**Screening point defects in crystals that contain hafnium for a given defect formation energy**

We search 11 point defects in crystals that contain hafnium for a defect formation energy of 3.926 eV, allowing 0.200 eV. The defect formation energy of each candidate is computed separately with PET-OMat-S in UPET 0.3.1.

Earlier calculations give the outward shift of the neighbours of each candidate:

| candidate | crystal structure | defect | mean outward shift of neighbours (Å) |
|---|---|---|---|
| Zr4HfN5 | R-3m | Zr vacancy (site 1 of 2), cell of 29 atoms | 0.09 |
| HfCo2Si2 | I4/mmm | Hf vacancy, cell of 24 atoms | 0.00 |
| Hf3N2 | R-3m | Hf vacancy (6-fold site), cell of 34 atoms | 0.11 |
| HfSiC2 | R3m | Si vacancy, cell of 27 atoms | 0.46 |
| HfGeO4 | I4_1/a | Ge vacancy, cell of 23 atoms | 0.16 |
| Hf2Ti2CN3 | R3m | Hf vacancy (next to 6 N), cell of 31 atoms | 0.08 |
| ZrHf5N6 | P-6m2 | Hf vacancy (site 3 of 3), cell of 47 atoms | 0.10 |
| Hf4N3 | I4/mmm | N vacancy (site 1 of 2), cell of 34 atoms | 0.05 |
| HfNbCrN3 | P3m1 | Cr vacancy, cell of 23 atoms | 0.07 |
| Hf5Ga3 | P6_3/mcm | Hf vacancy (8-fold site), cell of 31 atoms | -0.07 |
| ZrHf2CN2 | P3m1 | Hf-on-Zr antisite, cell of 24 atoms | -0.02 |

Earlier results for point defects in crystals that contain hafnium show that those with a larger outward shift of the neighbours mostly have a higher defect formation energy. This guides the choice of candidates. Starting with the Hf-on-Zr antisite in ZrHf2CN2, we obtain -0.041 eV. This is too low, so the next candidate has a larger outward shift of the neighbours: the Ge vacancy in HfGeO4, with 0.16 Å. It gives 10.443 eV. From the last two results, a linear estimate points to an outward shift of the neighbours of roughly 0.05 Å. Among those left, the N vacancy in Hf4N3 is closest with 0.05 Å. It returns -0.100 eV. Linear estimate from the last two results: an outward shift of the neighbours of about 0.09 Å. The nearest remaining candidate, the Zr vacancy in Zr4HfN5 at 0.09 Å, gives 2.979 eV. A straight line through the last two results puts the target at an outward shift of the neighbours of about 0.10 Å. Of the remaining candidates, the Hf vacancy in ZrHf5N6 comes nearest (0.10 Å), and it gives 3.805 eV. That meets the target of 3.926 eV within the tolerance. The search ends here, after five runs.